Objective: the biaxial strain in the (0001) plane at which GaInAs2 (R-3m) has an in-plane stress of -1.257 GPa, to within 0.100 GPa. Method: PBE+D4 as implemented in CP2K 2026.2. Calculations are available only at the following settings: -1.6, -0.8, +0.8 and +1.6 %.

At +1.6 %, the initial calculation yields 1.260 GPa. The current value is too high. Since more stretching needs more tensile stress, the next run uses +0.8 % and gives 0.521 GPa.

From a straight line through the last two runs, the target lies at about -1.12 %. The run at -0.8 %, the closest available setting, gives -0.576 GPa. A straight line through the last two runs reaches the target at about -1.79 %. The nearest available setting, -1.6 %, gives -1.215 GPa. This agrees with the target within the tolerance. The search ends after four runs.

The following table gives each run described above, in the order in which it was made.

| strain (%) | in-plane stress (GPa) |
|---|---|
| 1.6 | 1.260 |
| 0.8 | 0.521 |
| -0.8 | -0.576 |
| -1.6 | -1.215 |